**The change in volume per atom of point defects in crystals that contain phosphorus and the search for a target value**

The task here is to find, among 17 point defects in crystals that contain phosphorus, a crystal whose change in volume per atom is −1.1 % within 0.2 %. Each candidate is calculated in turn with PBE in VASP 6.6.1. The following table gives the distance to the site's neighbours for each candidate. All values come from earlier calculations.

| candidate | crystal structure | defect | mean distance to neighbours (Å) |
|---|---|---|---|
| MoP | WC type | Se-doped, +2% biaxial strain in the (0001) plane, cell of 36 atoms | 2.537 |
| Ga2InAsP2 | I-4m2 | S-doped, cell of 30 atoms | 2.506 |
| Ga4SbAsP2 | P3m1 | Si-doped, cell of 32 atoms | 2.400 |
| Al2Ga2Sb2AsP | Pm | 12.5% Si | 2.540 |
| Al5Sb2As2P | Cm | Si-doped, cell of 30 atoms | 2.447 |
| RuP2 | Pnnm | 12.5% Co | 2.309 |
| Ga6SbAs2P3 | P3m1 | C-doped, cell of 36 atoms | 2.050 |
| In4SbP2N | P-4m2 | Ge-doped, cell of 32 atoms | 2.590 |
| Ga3SbP2 | P3m1 | As-doped, cell of 36 atoms | 2.514 |
| Ga3In3Sb4P2 | C222 | Pb-doped, cell of 24 atoms | 2.918 |
| Ga5InP6 | P3m1 | 20% Zn | 2.396 |
| GaP | zinc blende | 12.5% Se | 2.561 |
| In4AsP3 | R3m | Ga-doped, cell of 32 atoms | 2.455 |
| Li2GaPTe | P4/mmm | 12.5% Si | 2.410 |
| AlIn4P5 | R3m | Ti-doped, cell of 30 atoms | 2.432 |
| Na2Re2AsP | P4mm | Se-doped, +3% biaxial strain in the (001) plane, cell of 24 atoms | 2.553 |
| Al2Ga2AsP3 | Amm2 | 25% Cd | 2.521 |

Among point defects in crystals that contain phosphorus, a larger distance to the site's neighbours mostly goes with a larger change in volume per atom, as earlier results show. This tells us which candidates to try first.

1. The first candidate is Si-doped Al5Sb2As2P. Its change in volume per atom is −0.1 %.
2. The result lies above the target, and we therefore turn to a crystal with a smaller distance to the site's neighbours: Ga5InP6 with 20% Zn, whose distance to the site's neighbours is 2.396 Å. It gives −0.4 %.
3. To bring the value down, the next candidate is RuP2 with 12.5% Co, with a smaller distance to the site's neighbours, namely 2.309 Å. Its result is −1.2 %.

This value lies within the tolerance of the target, so this crystal is the one we were looking for.